**Adjusting strain along [0001] under uniaxial stress to reach a chosen volume per atom in ZrFe2PbO6 (R3)**

Aim: find the strain along [0001] under uniaxial stress at which the volume per atom of ZrFe2PbO6 (R3) reaches 12.426 Å³, within 0.010 Å³. Calculations with SevenNet-0 in SevenNet answer this. The available settings are -1, 0, +1 and +2 %. No other setting can be run.

Start at 0 %. The run gives 12.503 Å³.

The value so far is too high. Since stretching a crystal usually gives it more volume, the next setting is -1 %. It gives 12.433 Å³. This lies within the tolerance. The search is complete after two runs.